In this example we search 12 crystals that contain oxygen for one with an effective electron mass of 0.464 mₑ, within 0.060 mₑ. Each candidate's effective electron mass is calculated in turn with PBE in SIESTA. The crystal structures used here had already been relaxed with PBEsol, which is a different method.

Earlier calculations provide the following values of the minimum direct gap for the candidates.

```
candidate              minimum direct gap (eV)
Sr3TaIn3Si2O14 (P321)                    3.083
MgZn2CdO4 (P3m1)                         0.637
YScSi2O7 (C2)                            4.958
La2ScAlO6 (Fm-3m)                        3.223
Zr3HfO8 (R-3m)                           3.752
Ba2HfTiO6 (Pmm2)                         2.719
ScGaIn2O6 (R3)                           2.604
HfSi2GeO8 (P3m1)                         4.108
HfSnPb2O6 (I4mm)                         2.707
LaLu2YO6 (P4/mmm)                        1.101
MgZnCdO3 (P3m1)                          1.186
LaScO3 (I4/mcm)                          3.292
```

We can use earlier results for crystals that contain oxygen here: those with a larger minimum direct gap mostly have a larger effective electron mass, so this guides the choice. Our first calculation is for MgZnCdO3, and it gives 0.203 mₑ. Since the value is too low, we look for a larger minimum direct gap. ScGaIn2O6 has 2.604 eV, and its result is 0.274 mₑ. The result is below the target, so the next candidate should have a larger minimum direct gap. We choose Sr3TaIn3Si2O14, with 3.083 eV, and get 0.472 mₑ. This is within the tolerance, so this crystal is the one we were looking for.